Sought: which of 14 crystals of space group P4/mmm has a density of 6.831 g/cm³, within 0.300 g/cm³. The density is calculated with MACE-MPA-0 in MACE 0.3.16, one candidate at a time. Listed below is the mean atomic mass of each candidate, known beforehand.

```
candidate   mean atomic mass (u)
ZrTi2MoN4                   42.4
LaNdS2                      86.8
TaBrO2                      73.2
BaGeSO2                     54.8
GeSn3Se4                    93.1
Fe2Co2NiPd                  65.8
Li2ZnSeO                    34.8
TiVSi2                      38.7
Hf2TaNbC4                   84.9
FeCoIr6                    158.5
LiHgO                       74.5
TaNb4VN6                    57.3
MnNi                        56.8
Ba2NbBiO6                   67.3
```

Previous results for crystals of space group P4/mmm indicate that a higher mean atomic mass mostly comes with a higher density. Candidates were chosen with this in mind.

1. BaGeSO2 is calculated first. Its density comes out as 5.383 g/cm³.
2. Below target, so the next candidate has a higher mean atomic mass: Ba2NbBiO6 at 67.3 u, giving 6.818 g/cm³.

This crystal meets the target. The search was completed in two runs.